# Band gap of InP (zinc blende) as a function of biaxial strain in the (001) plane

For InP (zinc blende), we look for the biaxial strain in the (001) plane at which the band gap equals 0.212 eV within a tolerance of 0.010 eV. The answer is found by running PBE calculations in VASP at several settings. Because runs are possible only at -2, -1, 0, +1 and +2 %, any setting outside this list lies beyond what the data set can address.

The initial run is made at 0 % and gives 0.441 eV. This is too high, and a single run does not show which way to move, so a second run is made at -1 %, which gives 0.460 eV. The result moved in the wrong direction, so the next calculation is placed on the opposite side, at +2 %. It gives 0.219 eV. This is within the tolerance of the target, so the search ended here after three runs.